Calculations with rev-vdW-DF2 in VASP were made, one candidate at a time, to find which of 15 crystals of space group P4mm that contain tellurium had a lattice parameter a of 5.322 Å within 0.070 Å. The candidates, with their mean atomic mass as already known:

```
candidate     mean atomic mass (u)
Sn4TeSe3                     104.9
Ge4TeSe3                      81.9
Fe2TeSe                       79.6
Cd2TeSe                      107.8
GeSnTe2                      111.6
Cr2TeSe                       77.6
Ge4SnTe4Se                    99.9
ZnSnTe2                      109.8
Mg4Te3Se                      69.9
Mg2Pb2Te2SeS                 103.7
Zn4Te3Se                      90.4
Cd3SnTe2Se2                  108.6
Sn2TeSe                      111.0
Mg2Mn2Te2SeS                  65.6
Cu2TeS                        71.7
```

For crystals of space group P4mm that contain tellurium, a higher mean atomic mass had mostly gone with a larger lattice parameter a in earlier results, and this was used to decide which candidate to try.

Cu2TeS came first and gave a lattice parameter a of 3.719 Å. The result was too low. Next came Sn2TeSe, with a higher mean atomic mass of 111.0 u, which gave 4.254 Å. The value was below the target. A higher mean atomic mass was needed, and GeSnTe2, at 111.6 u, gave 5.316 Å. This was the crystal that was sought, and the search stopped after three runs.